For VOF3 (P2_1/c), the biaxial strain in the (010) plane is sought that gives a density of 3.04 g/cm³, with a tolerance of 0.01 g/cm³. All runs use PET-OMat-S+D3(BJ) in UPET 0.3.1. The available settings are limited to -1.5, -0.75, 0, +0.75 and +1.5 %, and each run uses one of these.

Starting at +0.75 %, the calculation yields 2.95 g/cm³.

At this stage the result is too low, and stretching a crystal usually lowers its density. Setting −0.75 % is therefore run next. It gives 3.01 g/cm³.

Estimate (straight line through the last two runs): about −1.50 %. Next run at −1.5 %, nearest available. Result: 3.04 g/cm³.

The result agrees with the target of 3.04 g/cm³ to within the tolerance, so the search is complete after three runs.